I looked for a crystal among 10 crystals of space group P-62c whose formation energy is -2.822 eV/atom, allowing 0.100 eV/atom either way, using PBE+U in VASP 6.6.1 on one candidate at a time.

Below are the candidates with their known mean atomic mass.

```
candidate  mean atomic mass (u)
Sr3CaV2O9                  36.6
Gd3Si3Ge2                  87.7
CsK2Mn2F9                  35.1
K3Fe2F9                    28.6
Sr3V2PbO9                  47.7
Eu3Si3Ge2                  85.7
K3V2F9                     27.9
BaBe2FeO4                  34.4
Gd3Ge4Sn                  110.1
CsK2Cr2F9                  34.7
```

For crystals of space group P-62c, earlier results suggest that the formation energy is mostly higher when the mean atomic mass is higher. I pick the next candidate with this in mind.

The first candidate is Gd3Si3Ge2, and its formation energy comes out as -0.634 eV/atom.

Too high, so I move to a lower mean atomic mass and pick K3Fe2F9 (28.6 u). The result is -2.881 eV/atom.

This is the crystal I was looking for.